We determine the share of Se replaced by S at which GaIn3Se4 (single layer) has a lattice parameter b of 6.5744 Å. The tolerance is 0.0100 Å. Calculations use LDA as implemented in SIESTA 5.4.2. Calculations are available only at 0, 25, 62.5, 75 and 100 %.

The first run, at 0 %, gives 6.8071 Å.

The first run used a setting at one end of the range and gave a value that is too high. Only settings on one side remain. The next run therefore uses 25 %, which gives 6.7289 Å.

We draw a straight line through the last two results. It reaches the target at about 74 %. At 75 %, the nearest option, we obtain 6.5783 Å.

It matches 6.5744 Å within the tolerance. The search ends after three runs.